**Finding the pressure at which MgHgTe10 (C2/m) reaches a target mean nearest-neighbour distance**

The mean nearest-neighbour distance of MgHgTe10 (C2/m) depends on the pressure. Using PBEsol in GPAW, we search for the setting that brings it to 2.8241 Å, within 0.0009 Å. Calculations can be carried out only at the following settings: 0, 1, 2 and 4 GPa.

The run at 0 GPa serves as a starting point and gives 2.8329 Å. Because the current value is too high and pressure usually brings the atoms closer together, the setting is moved accordingly. The run at 2 GPa gives 2.8186 Å. According to a straight line through the last two points, the target lies at roughly 1.2 GPa. At 1 GPa, the nearest available setting, the value is 2.8242 Å. This result lies within the tolerance of the target, and the search ends here.

The table below lists all runs described above, in the order in which they were carried out.

```
pressure (GPa)  mean nearest-neighbour distance (Å)
0                                            2.8329
2                                            2.8186
1                                            2.8242
```